Screening films that contain lithium for a target electron affinity

Using PBE+D3(BJ) in GPAW, we look for a crystal with an electron affinity of 2.9 eV, within 0.1 eV, among 8 films that contain lithium. The candidates are calculated one by one. The atomic positions and cell shapes were relaxed with PBE first.

For each candidate, the band gap is known from earlier calculations, as shown in the table.

| candidate | crystal structure | film | band gap (eV) |
|---|---|---|---|
| LiZnSb(10-10) | P6_3mc | 15.5 Å | 0.339 |
| Li4IN(11-20) | R-3m | 7.7 Å | 1.807 |
| Li2AgBr3(010) | C2/m | 18.0 Å | 2.438 |
| LiCuH2(110) | I-42d | 4.5 Å | 1.657 |
| Li4CdP2(11-20) | R-3m | 10.9 Å | 0.864 |
| LiZnP(110) | half-Heusler | 18.3 Å | 1.196 |
| Li2AgSb(100) | Cmcm | 12.1 Å | 0.412 |
| LiBeP(100) | P4/nmm | 3.6 Å | 1.839 |

We pick candidates with one trend in mind. In earlier results for films that contain lithium, a larger band gap mostly came with a smaller electron affinity.

1. Starting with Li4CdP2(11-20), we get an electron affinity of 3.4 eV.
2. The result is above the target. We therefore pick a crystal with a larger band gap, LiZnP(110) (1.196 eV), and get 2.9 eV.

We are within the tolerance now, so the search stops here with this crystal after two runs.